**Tuning the density of Ba2YNbO6 (Fm-3m) by biaxial strain in the (111) plane**

At which biaxial strain in the (111) plane does the density of Ba2YNbO6 (Fm-3m) reach 6.095 g/cm³, within 0.005 g/cm³? This is answered here by calculations with r2SCAN in the unnamed code. For reference, the available settings are -0.5, 0, +0.5 and +1 %, and no others.

We begin at 0 %, which gives 6.060 g/cm³. A value that is too low calls for a change of setting, and stretching a crystal usually lowers its density. The next choice is −0.5 %, with a result of 6.096 g/cm³.

The value is now close enough to 6.095 g/cm³, and the search ends after two runs. The exact target of 6.095 g/cm³ would lie at about −0.486 %, by interpolation between the runs.